Solution: choosing among films that contain magnesium by band gap

Using PBEsol in the unnamed plane-wave code, we calculate the band gap of 16 films that contain magnesium one by one until we find a band gap of 1.80 eV within 0.10 eV. The table below lists the mean nearest-neighbour distance for each candidate, taken from earlier calculations.

| candidate | crystal structure | film | mean nearest-neighbour distance (Å) |
|---|---|---|---|
| MgF2(110) | rutile | 9.8 Å | 1.95 |
| Mg2C(111) | antifluorite | 12.5 Å | 2.35 |
| Mg2BrCl3(11-20) | P-6m2 | 6.5 Å | 2.42 |
| Mg3Cd2O5(010) | Immm | 4.4 Å | 2.15 |
| Mg3Fe3Br2F10(100) | – | 10 Å, Br at the surface | 2.07 |
| Sr2MgB2O6(100) | C2/m | 11.8 Å | 1.66 |
| Mg3ZnO4(11-20) | R-3m | 7.5 Å | 2.03 |
| LaMg2Zn2(100) | I4/mmm | 4.3 Å | 2.71 |
| Mg2TaN3(010) | C2/m | 4.6 Å | 2.07 |
| Mg2ZnCdSe4(100) | I-42m | 8.9 Å | 2.44 |
| Mg2Zn3CdO6(10-10) | P31m | 5.0 Å | 1.92 |
| Mg2ZnSi2(001) | P2/c | 16.7 Å | 2.56 |
| MgZn3O4(11-20) | R3m | 6.4 Å | 1.90 |
| MgZn2N2(11-20) | P-3m1 | 6.6 Å | 1.89 |
| Mg5Zn10Te9S6(100) | – | 11 Å, S at the surface | 2.47 |
| Mg3Sn(0001) | P6_3/mmc | 12.9 Å | 3.10 |

Previous results for films that contain magnesium indicate that the band gap is mostly smaller when the mean nearest-neighbour distance is larger. That helps us choose among the candidates.

The first candidate is Mg3ZnO4(11-20), and its band gap comes out as 1.36 eV.

As the value falls short of the target, the next candidate is chosen with a smaller mean nearest-neighbour distance. This is Mg2Zn3CdO6(10-10) (1.92 Å), which yields 1.86 eV.

That makes it the crystal we set out to find.